The runs below search for the pressure that gives NaCu3O2 (R-3m) a band gap of 1.36 eV, allowing 0.01 eV either way. They were done with PBEsol in VASP. The settings covered by the runs are 0, 2.5, 5 and 10 GPa. No other settings can be checked with this data.

At 0 GPa, the first calculation gives 1.28 eV.

The first run used a setting at one end of the available range, and its value came out too low. Only settings on one side of it remain, so the next run uses 5 GPa. It gives 1.36 eV.

That lies close enough to the target of 1.36 eV, so no further runs are needed.